Determination of the biaxial strain in the (11-20) plane required for a target in-plane stress in Zn3TeSeS (P3m1)

For Zn3TeSeS (P3m1), the biaxial strain in the (11-20) plane required to bring the in-plane stress to 2.8 GPa, within 0.3 GPa, was established by a series of Stillinger-Weber calculations with LAMMPS. The search is limited to the values -3, -1.5, +1.5 and +3 %, at which calculations can be performed.

The first calculation, performed at -3 %, yielded -4.3 GPa. The value obtained so far was too low. Since more stretching needs more tensile stress, the search moved to -1.5 %, which gave -2.2 GPa. The target is reached at about +2.1 % according to a straight line through the last two results. At +1.5 %, the closest available setting, 2.1 GPa was found. The result moved toward the target without reaching it. A run at +3 %, further in the same direction, gave 3.8 GPa. The target of 2.8 GPa falls between the results obtained with +1.5 % and +3 %, which are neighbouring settings, yet neither result lies within the tolerance. The nearer value, 2.1 GPa, corresponds to +1.5 %. An estimate of approximately +2.1 % is obtained by linear interpolation.